At which pressure does the density of Al6Cu2Rh (C2/m) come to 4.565 g/cm³, within a tolerance of 0.030 g/cm³? Calculations with PBE, carried out in VASP 6.6.1, are used to answer this. Runs were possible at 0, 5, 10 and 15 GPa only, and the discussion below is confined to these settings.

The first calculation, at 0 GPa, gives 4.355 g/cm³. At 10 GPa, the calculation gives 4.726 g/cm³. This setting was selected because the preceding value was too low and because pressure raises the density. A linear estimate based on the last two runs places the target near 5.7 GPa. The closest setting that can be used is 5 GPa, and there the result is 4.554 g/cm³. This is sufficiently close to the target value of 4.565 g/cm³, and the search ends here.